At which share of Se replaced by S does the band gap of SiSe2 (Ibam) come to 1.85 eV, within 0.06 eV? This is found out here by a series of calculations with PBE+D3(BJ), carried out in GPAW. Runs are restricted to a fixed set of settings, namely 0, 25, 50, 75 and 100 %.

The first run is made at 0 %, and a value of 1.43 eV is obtained. A value that is too low was found at the first setting, which lies at the edge of the available range. All remaining candidates are on one side of it. 50 % is therefore chosen, and the result is 1.96 eV.

Since the target falls between the values found at 0 % and 50 %, a setting between them is chosen next: 25 %. This gives 1.68 eV. No available setting gives a result within the tolerance. The target, 1.85 eV, falls between the results of 25 % and 50 %, which are adjacent settings. Of these, 50 % comes closest, with 1.96 eV. If a straight line is drawn between the two results, it meets the target at roughly 40 %.